**Finding the biaxial strain in its plane at which GeSnSe4 (single layer) reaches a set band gap**

Using PBE in GPAW, runs at several settings of biaxial strain in its plane are made until the band gap of GeSnSe4 (single layer) lies within 0.007 eV of 0.325 eV. Only the following settings are available: 0, +0.8, +1.6 and +3.2 %.

Starting at 0 %, the result is 0.273 eV.
Result of the first run: too low, at an extreme setting. That leaves the settings on one side only. Next: +0.8 %, which gives 0.309 eV.
Further in the same direction, at +3.2 %, the result is 0.380 eV.
The straight line through the last two points meets the target near +1.34 %. Next, then, is +1.6 %, with 0.342 eV.
Conclusion: no setting meets the target. +0.8 % and +1.6 % are neighbours, and the target of 0.325 eV falls between their results without either coming within the tolerance. Closest is +0.8 % at 0.309 eV, and linear interpolation puts the target near +1.19 %.